To find which of 12 crystals with the antifluorite structure reaches a Young's modulus of 52 GPa within 4 GPa, the candidates are calculated in turn with SevenNet-0 in SevenNet.

For each candidate, the volume per atom is already known from previous calculations and is listed below.

```
candidate  volume per atom (Å³)
Mg2Sn                    26.381
Mg2Si                    21.470
Co2P                     11.528
Hf2Co                    19.748
Mg2Sb                    27.161
Ga2Au                    19.966
Fe2Ni                    13.309
Be2Ge                    13.442
Mg2Ge                    22.026
Pd2Si                    15.790
Mg2Pb                    27.670
Al2Ni                    14.861
```

The choice of candidates is guided by earlier results for crystals with the antifluorite structure: there, a larger volume per atom mostly comes with a lower Young's modulus.

For the first candidate, Mg2Sn, the calculation gives 40 GPa. To bring the value up, the next candidate should have a smaller volume per atom. The choice is Mg2Ge, at 22.026 Å³, which gives 53 GPa. That meets the target of 52 GPa within the tolerance, and the search stops after two runs.